Searching among films with (11-20) faces for a given electron affinity

Here we search 11 films with (11-20) faces for an electron affinity of 3.1 eV, allowing 0.1 eV either way. Every calculation is a PBE+D3 run in SIESTA 5.4.2, made for one candidate before moving on.

For each candidate the band gap has been calculated before, and the values are listed in the table.

| candidate | crystal structure | film | band gap (eV) |
|---|---|---|---|
| Cd2PI(11-20) | R3m | 6.5 Å | 1.642 |
| MgZn3CdSe5(11-20) | R3m | 8.2 Å | 2.136 |
| ZnTe(11-20) | wurtzite | 8.7 Å | 2.309 |
| BaAg2S2(11-20) | P-3m1 | 8.8 Å | 1.283 |
| MgZnSe2(11-20) | R3m | 4.1 Å | 2.940 |
| GaAgBrN(11-20) | R3m | 6.7 Å | 0.923 |
| MgZnTe2(11-20) | P3m1 | 6.6 Å | 2.571 |
| CdHgSeS(11-20) | R3m | 8.5 Å | 1.217 |
| CdHgTeS(11-20) | R3m | 8.7 Å | 1.117 |
| NaBiS2(11-20) | R-3m | 6.0 Å | 0.503 |
| ZnCdTeSe(11-20) | R3m | 4.3 Å | 2.239 |

In earlier results for films with (11-20) faces, those with a larger band gap have mostly had a smaller electron affinity, so we choose candidates with this in mind.

1. The search opens with CdHgTeS(11-20), which gives 4.3 eV.
2. That is too high, so we turn to a crystal with a larger band gap: MgZnTe2(11-20), whose band gap is 2.571 eV. It gives 2.9 eV.
3. From a linear estimate, a band gap of about 2.363 eV should hit the target. Of the remaining crystals, ZnTe(11-20) is closest at 2.309 eV, and its result is 3.0 eV.

So this is the crystal we were seeking, and no further candidates need be examined.